# A search among crystals of space group P6/mmm for a given density of states near the Fermi level: progress report

The question is which of 9 crystals of space group P6/mmm has a density of states near the Fermi level of 0.34 states/eV per atom, within 0.02 states/eV per atom. We calculate the density of states near the Fermi level with revPBE in GPAW, one candidate at a time.

The mean atomic mass is already known for each candidate and is listed in the table below.

```
candidate  mean atomic mass (u)
ScP2                         36
LiPt5                       164
CaPt5                       169
VB2                          24
YPt5                        177
ScB2                         22
VAl2                         35
ScC2                         23
LaPt5                       186
```

Earlier results for crystals of space group P6/mmm show that those with a higher mean atomic mass mostly have a higher density of states near the Fermi level. We use this to guide the choice of candidates.

We started with ScP2, which gives 0.48 states/eV per atom.

The result is above the target, which points to a crystal with a lower mean atomic mass. Next is ScC2 (23 u), giving 0.35 states/eV per atom.

That matches the target of 0.34 states/eV per atom within the tolerance, and the search ends after two runs.